Solving for strain along [1-100] under uniaxial stress: the density of ReW2MoSe8 (P3m1)

Which strain along [1-100] under uniaxial stress yields a density of 9.104 g/cm³ (within 0.010 g/cm³) for ReW2MoSe8 (P3m1)? We answer with PBE+D3(BJ) calculations in GPAW. The set of possible settings consists of -2, -1, 0, +1 and +2 % and nothing in between.

A first run at 0 % returns 9.042 g/cm³. The current result is too low. We use the fact that stretching a crystal usually lowers its density and choose −1 % as the next setting. This run gives 9.101 g/cm³. We accept this result, since it falls within the tolerance around the target 9.104 g/cm³. The search ends after two runs.